The band gap is to be 4.99 eV, within 0.20 eV, for one of 15 crystals that contain bromine. Candidates are calculated singly with WC, using Quantum ESPRESSO. Before these calculations, the structures were relaxed with PBEsol. The candidates are listed below with their mean atomic mass, which is known beforehand.

```
candidate             mean atomic mass (u)
CsKAgBiI4Br2 (I-4m2)                   116
RbTlBr4 (P2_1/c)                       102
Na3Li3Br2Cl4 (C2/m)                     33
Cs2GeSnBr6 (P4/mmm)                     94
Cs2GeSnBrCl5 (Pmmm)                     71
Rb2SnBr6 (Fm-3m)                        85
CsKAgBiI5Br (Imm2)                     120
TlPbBrCl2 (Pmma)                       112
Rb2BrClO6 (Cm)                          38
Cs2GePbBr6 (Fm-3m)                     103
NaLi5Br2Cl4 (C2/m)                      30
Cs2BrClO6 (Cm)                          48
Tl3IBr2 (P-6m2)                        150
Ni2BrN (P-4m2)                          53
Na3BrCl2 (Immm)                         37
```

We are guided by earlier results for crystals that contain bromine: where the mean atomic mass is higher, the band gap is mostly smaller. Candidate 1 is Cs2GePbBr6, with a band gap of 0.88 eV. Too low. We therefore take NaLi5Br2Cl4, whose mean atomic mass is lower (30 u), and obtain 5.12 eV. This is the crystal we were looking for, so the search ends here.